For Ti3VO8 (P-4m2), the aim is a transverse strain of -0.66 %, within 0.09 %, and the strain along [001] under uniaxial stress needed for it is sought through calculations with PBE in VASP 6.6.1. Runs could be performed at -3, -1.5, +1.5 and +3 % and at no other settings.

A first calculation at +1.5 % gives -0.43 %. Here the value was too high, and a crystal that is stretched in one direction usually shrinks across it. The next setting chosen on that basis was +3 %, giving -0.87 %. Between +1.5 % and +3 %, which are neighbours among the available settings, the target of -0.66 % is crossed, yet both results miss the tolerance. Of these, +3 % comes closest at -0.87 %. Linear interpolation places the target near +2.3 %.